# Screening films that contain antimony for a chosen ionisation energy

The task is to find, among 17 films that contain antimony, a crystal with an ionisation energy of 6.28 eV, give or take 0.09 eV. We compute the candidates one by one with PBEsol in the unnamed plane-wave code. For each candidate, the mean nearest-neighbour distance is known from earlier calculations:

```
candidate             crystal structure                    film  mean nearest-neighbour distance (Å)
Sr2MgSb2(010)                    Cmc2_1                   8.8 Å                                2.996
AlIn2Sb2As(100)                    Imm2                   8.8 Å                                2.587
Ga4SbAsP2(010)                       Cm                   4.0 Å                                2.350
In5Sb2AsP2(11-20)                   R3m                   4.4 Å                                2.582
GaIn2Sb3(11-20)                    P3m1                   4.5 Å                                2.698
SrCaCd4Sb4(010)                    C2/m                   9.4 Å                                2.904
InBSbN(11-20)                       R3m                   3.6 Å                                1.782
LaSbO4(001)                        Pbcn                   7.7 Å                                2.009
AlGa2InSb4(11-20)                   R3m                   4.4 Å                                2.634
Al3In3SbAs3P2(10-10)               P31m                  12.4 Å                                2.455
Al3Ga2SbAs4(11-20)                  R3m                   8.1 Å                                2.457
SrBiSbO6(11-20)                    P312                  10.9 Å                                2.041
Al4Sb3As(11-20)                     R3m                   4.3 Å                                2.538
CdSnSb2(11-20)                      R3m                   9.3 Å                                2.775
HfTiCo2Sb2(11-20)                   R3m                   8.4 Å                                2.436
GaHgSbTe(11-20)                     R3m                   4.4 Å                                2.635
PaSb2(100)                            –  9 Å, Sb at the surface                                3.013
```

Earlier results for films that contain antimony show that a larger mean nearest-neighbour distance mostly goes with a lower ionisation energy. This guides the choice. The first candidate is SrCaCd4Sb4(010). Its ionisation energy comes out as 4.06 eV. Below target. LaSbO4(001) has a smaller mean nearest-neighbour distance, 2.009 Å, and gives 6.33 eV. This crystal fits, and the search is done after two runs.